At what biaxial strain in the (110) plane does the in-plane stress of AlCu3 (Fm-3m) come to 3.8 GPa, within 0.4 GPa? To answer this, we ran calculations with WC in SIESTA at a sequence of settings. Only the settings -1.5, -0.75, +0.75 and +1.5 % were available for runs, and no values between them have been computed.

Our starting point was +1.5 %, where the calculation gave 5.0 GPa. Since more stretching needs more tensile stress, and the value found so far was too high, the search shifted to −0.75 %, where the result was −2.3 GPa.

Since the results at −0.75 % and +1.5 % bracket the target, the next run was placed at +0.75 %, in between, and gave 2.8 GPa. The search ended without a setting that meets the tolerance. The target of 3.8 GPa lies between the results for the neighbouring settings +0.75 % and +1.5 %, but neither comes close enough, and the nearer of the two is +0.75 % with 2.8 GPa. A straight line between the two results reaches the target at about +1.09 %.